## Which share of Ag replaced by Au gives AgAsO3 (C2/c) the mean nearest-neighbour distance we want

At what share of Ag replaced by Au does the mean nearest-neighbour distance of AgAsO3 (C2/c) come to 1.8095 Å (within 0.0020 Å)? To find out, we ran PBE calculations in the unnamed plane-wave code. Only a fixed set of settings is available for runs, namely 0, 25, 50, 75 and 100 %.

Our first run is at 75 %, with a result of 1.7727 Å. That is too low, and from one run we cannot tell which way to go, so the second run is at 50 %. It gives 1.7796 Å. That moved in the right direction, just not far enough. The next run is at 25 %, with a result of 1.7904 Å. We are closer but not yet there, so the next run goes further, to 0 %. It gives 1.8091 Å. This falls inside the tolerance, so the search is finished.